This search looked for the pressure that gave RuP2 (Pnnm) a lattice parameter c of 2.7990 Å, within 0.0030 Å. The lattice parameter c was calculated with PBEsol, using SIESTA 5.4.2. For this question, the available settings were 0, 4, 8 and 12 GPa, and each run used one of these values.

I started at 0 GPa, which gave 2.8674 Å. At this point the value was too high. From physics, pressure usually shortens the lattice parameters. Following this, 4 GPa was run next and gave 2.8430 Å. A straight line through the last two runs reached the target at about 11.2 GPa. The nearest available setting was 12 GPa, which gave 2.7999 Å. The result was within the tolerance, and the search ended here after three runs.